To find which of 13 crystals that contain zirconium has an elastic constant C11 of 157 GPa within 10 GPa, candidates are calculated one at a time with SevenNet-0 in SevenNet.

The table below lists the mean nearest-neighbour distance of every candidate, taken from earlier calculations.

```
candidate,structure,mean nearest-neighbour distance (Å)
ZrTiMn2O6,R3,2.03
ZrAlCuAg,P4mm,2.67
ZrMo3N4,P-3m1,2.20
ZrMnO3,R3c,2.09
Zr3HfS8,I-42m,2.58
Zr3HfS8,R-3m,2.70
ZrPbS2F2,P4mm,2.53
ZrSnPb2O6,P4/mmm,2.24
Zr4TiC2N3,I4/mmm,2.23
Zr3VC4,Pm-3m,2.31
Zr2SiGeO8,I-4m2,1.78
Zr2HfSiO8,I-4,1.89
MgZr3,Pm-3n,2.91
```

In earlier results for crystals that contain zirconium, mean nearest-neighbour distance and elastic constant C11 have mostly moved in opposite directions, a larger mean nearest-neighbour distance going with a lower elastic constant C11. This helps decide which candidate to try.

Starting with Zr4TiC2N3, the elastic constant C11 comes out at 384 GPa. Since the value is too high, the search turns to a larger mean nearest-neighbour distance, choosing MgZr3 (2.91 Å). It gives 117 GPa. A linear estimate places the target at a mean nearest-neighbour distance of about 2.81 Å. The nearest candidate still available is Zr3HfS8 (R-3m), with 2.70 Å, and its result is 163 GPa. With this result the target is met, and the search among the crystals is complete.